Screening crystals of space group P-3m1 for a target shear modulus

Which of 10 crystals of space group P-3m1 has a shear modulus within 5.0 GPa of 43.7 GPa? Candidates are calculated one by one with PET-OMat-S in UPET. For each candidate, the mean nearest-neighbour distance from earlier calculations is given below.

```
candidate,mean nearest-neighbour distance (Å)
Ni2SeS,2.429
Ni2HgSe3,2.426
Hf2Ti4CN,2.351
Hf2TiCN2,2.233
HfTiVN3,2.144
YInN2,2.399
FeNi2Ir,2.531
In2Cu9Sn,2.721
Co2Ni9Pt,2.480
CoCu5Sn6,2.616
```

The candidates are crystals of space group P-3m1. For such crystals of space group P-3m1, earlier results link a larger mean nearest-neighbour distance with a lower shear modulus in most cases. The choice relies on this link. The first calculation, for Ni2SeS, yields a shear modulus of 14.9 GPa. The value falls short of the target, so the search moves to a smaller mean nearest-neighbour distance. Hf2Ti4CN, at 2.351 Å, gives 46.0 GPa. This is within the tolerance. The search ends after two runs with this crystal.